Goal: a density of 6.489 g/cm³, within 0.200 g/cm³. Candidates: 14 crystals that contain arsenic. Method: PBE in VASP 6.6.1, one candidate per run. The candidates and their known mean atomic mass are listed here.

```
candidate           mean atomic mass (u)
GaAs (WC type)                      72.3
Sc2GaSbAs2 (P4mm)                   71.9
AsF (wurtzite)                      47.0
BiAs (Cmcm)                        142.0
Ge5As (F-43m)                       73.0
As3Se (Cu3Au type)                  75.9
Al3As (I4/mmm)                      39.0
AsO3 (Cu3Au type)                   30.7
AlAs3 (Pm-3n)                       62.9
Pt2As (Pnnm)                       155.0
AuAs (zinc blende)                 135.9
SiAs3 (Im-3m)                       63.2
As3O2 (Cmmm)                        51.4
Mg2As (I4/mmm)                      41.2
```

Among crystals that contain arsenic, earlier results link mean atomic mass and density. A higher mean atomic mass mostly means a higher density. We pick candidates on that basis. Start with GaAs. The result is 5.816 g/cm³. The result is below the target. We pick a crystal with a higher mean atomic mass. This is As3Se, at 75.9 u. It gives 6.407 g/cm³. So this is the crystal we wanted. It meets 6.489 g/cm³.